To find out which biaxial strain in the (100) plane gives TiCo2Ni (P4/mmm) a density of states near the Fermi level of 0.901 states/eV per atom, within 0.004 states/eV per atom, we carry out a series of PBEsol calculations in SIESTA. Calculations are available only at the following settings: -1.6, -0.8, 0, +0.8 and +1.6 %.

At 0 %, the first run gives 0.926 states/eV per atom. Since the result is too high and one point says nothing about the trend, we add a run at −0.8 %. It gives 0.948 states/eV per atom. The last two runs, joined by a straight line, suggest about +0.91 %. We therefore try +0.8 %, the nearest available setting, which gives 0.900 states/eV per atom. Since this agrees with 0.901 states/eV per atom within the tolerance, the search is complete after three runs.